# Choice of thickness of a film with (11-20) faces for a required minimum direct gap in MgCd3Se3S (R3m)

Task: find the thickness of a film with (11-20) faces at which the minimum direct gap of MgCd3Se3S (R3m) reaches 1.582 eV, within 0.030 eV. Calculations use PBEsol in VASP. Results can be obtained only for 4.2, 6.4, 8.5 and 10.6 Å.

Run 1 at 4.2 Å gives 2.198 eV.

The first run used a setting at the end of the range. Its result was too high. Only settings on one side remain. The next run uses 8.5 Å. It gives 1.704 eV.

The last step went the right way but not far enough. Next is 10.6 Å, further on. It gives 1.566 eV.

That meets the target of 1.582 eV within the tolerance. No further runs are needed.

Table of all runs, in the order performed:

```
thickness (Å)  minimum direct gap (eV)
4.2                              2.198
8.5                              1.704
10.6                             1.566
```